Adjusting strain along [001] under uniaxial stress to reach a target density for B4SbAsP2 (Pmm2)

Using LDA in GPAW, I search for the strain along [001] under uniaxial stress that gives B4SbAsP2 (Pmm2) a density of 4.79 g/cm³, with a tolerance of 0.01 g/cm³. The workflow only runs at a fixed set of settings, so I can choose among -1, 0, +1 and +2 % and no other values.

My first run is at +1 % and gives 4.73 g/cm³. At this point the result was too low. It is known that stretching a crystal usually lowers its density, so the next run used 0 % and gave 4.76 g/cm³.

The straight line through the last two results crosses the target at about −1.0 %. At the nearest setting, −1 %, I get 4.79 g/cm³. That is within the tolerance, so the search stops here.

Below is the full list of runs described above, from first to last.

```
strain (%)  density (g/cm³)
1                      4.73
0                      4.76
−1                     4.79
```